### Search over biaxial strain in the (010) plane for a chosen strain normal to the plane of InSbAsP (Pmm2)

The aim was to find the biaxial strain in the (010) plane at which the strain normal to the plane of InSbAsP (Pmm2) reached 0.559 %, within 0.070 %. This was determined by calculations with PET-OMAD-S in UPET 0.3.1. Only the settings -1.5, -0.75, +0.75 and +1.5 % were open to calculation.

The search began at +0.75 %, where the calculation gave -0.370 %. -0.75 % was tried next and gave 0.263 %. It had been chosen because the value was too low and because a crystal that is stretched in a plane usually gets thinner across it. A linear estimate from the last two runs gave about -1.45 %, and the calculation was therefore made at -1.5 %, the nearest setting, yielding 0.529 %. This lay within the tolerance, and no further settings were tried.